To find at which strain along a shortest lattice vector under uniaxial stress the band gap of GaAsP2 (single layer) comes to 0.379 eV, within 0.004 eV, we ran calculations with PBE in VASP 6.6.1. The available settings are limited to -0.75, 0, +0.75 and +1.5 %, and no runs are possible between or beyond them.

The first run, at 0 %, gives 0.348 eV.

That is below the target, but one point does not tell which way to go. A run at -0.75 % gives 0.320 eV.

Drawing a straight line through the last two results gives about +0.83 % for the target. The closest setting that can be run is +0.75 %. It gives 0.378 eV.

With this result inside the tolerance, the search for 0.379 eV is complete after three runs.